# Adjusting biaxial strain in the (100) plane to reach a chosen mean nearest-neighbour distance in MgSiAs2 (I-42d)

Task: set the biaxial strain in the (100) plane so that the mean nearest-neighbour distance of MgSiAs2 (I-42d) is 2.418 Å, within 0.002 Å. Method: PBEsol. Program: VASP. The choice of setting is limited to -4.5, -3, -1.5 and 0 %.

Run 1 is at 0 %. It gives 2.425 Å. Result so far: too high. From physics, stretching a crystal usually moves its atoms apart. The search therefore continues with -3 %, which gives 2.401 Å.

A straight line through the last two runs reaches the target at about -0.9 %. The nearest available setting is -1.5 %. It gives 2.413 Å. Settings -1.5 % and 0 % are neighbours. Their results bracket 2.418 Å, but neither lies within the tolerance. No setting in between is available. Best result: -1.5 %, with 2.413 Å. Estimate from a straight line: about -0.9 %.

The runs are collected in the table below. The order is that of execution.

| strain (%) | mean nearest-neighbour distance (Å) |
|---|---|
| 0 | 2.425 |
| -3 | 2.401 |
| -1.5 | 2.413 |